Finding the biaxial strain in the (0001) plane that gives Zn2AlGa3O8 (R-3m) the wanted minimum direct gap

I searched for the biaxial strain in the (0001) plane that gave Zn2AlGa3O8 (R-3m) a minimum direct gap of 3.099 eV within 0.010 eV, calculating each setting with PBE in CP2K. The geometries came from an earlier relaxation with PBEsol. The set of settings open to calculation was -1.5, -0.75, 0, +0.75 and +1.5 %, and nothing else.

My first run was at +1.5 %. It gave 2.736 eV. The result from the first run, made at an end setting, was too low. Because no setting existed past that end, the search could only continue in one direction, and +0.75 % gave 2.868 eV. Drawing a straight line through the last two results put the target at roughly −0.56 %, so I ran the closest available setting, −0.75 %. It gave 3.074 eV. The step was in the right direction but too small. Going further to −1.5 % gave 3.102 eV. The result was within the tolerance, which ended the search after four runs. Interpolating between the runs, exactly 3.099 eV would have been reached at about −1.420 %.